We have 14 crystals that contain yttrium and want the one with a formation energy of −0.525 eV/atom, allowing 0.100 eV/atom. The formation energy is calculated with PBE in GPAW 26.7.0 for one candidate at a time.

For every candidate, the mean atomic mass is known in advance. Here are the values:

```
candidate          mean atomic mass (u)
YAlPd (P-62m)                     74.10
Y2GaPb2As (Amm2)                 122.81
Y2Al3In3N8 (Cmm2)                 44.70
LuYSi2O7 (C2)                     39.28
YInP2 (R-3m)                      66.42
YNbSi2 (Pmc2_1)                   59.50
YTaO4 (C2/c)                      55.64
La2LuY3O9 (Cm)                    57.57
Y2MnCoO6 (P-6m2)                  38.77
YAlO3 (I4/mcm)                    32.78
Y4Sb2S3 (P-43m)                   77.26
Y2ScAlN4 (I4/mmm)                 38.22
Y4Sb2Se3 (P-43m)                  92.90
YGeSn (Cmcm)                      93.42
```

We pick candidates with one trend in mind. In earlier results for crystals that contain yttrium, a higher mean atomic mass mostly came with a higher formation energy.

Our first run is for La2LuY3O9, which gives −3.444 eV/atom. Too low. Next is Y2GaPb2As, whose mean atomic mass is higher, at 122.81 u. Its result is −0.523 eV/atom. That is close enough to the target of −0.525 eV/atom, so the search ends with this crystal after two runs.